**Finding the strain along [001] under uniaxial stress that gives Sr2MgWO6 (I4/m) a chosen volume per atom**

Using LDA in VASP, we look for the strain along [001] under uniaxial stress at which Sr2MgWO6 (I4/m) has a volume per atom of 11.917 Å³, give or take 0.005 Å³. Only the settings -1, -0.5, 0, +0.5 and +1 % can be used for runs.

We start at -1 % and obtain 11.892 Å³.

So far the result is too low, and stretching a crystal usually gives it more volume. The search therefore moves to -0.5 %, on the side that corrects this, and obtains 11.915 Å³.

With that, the target is reached within the tolerance and the workflow stops.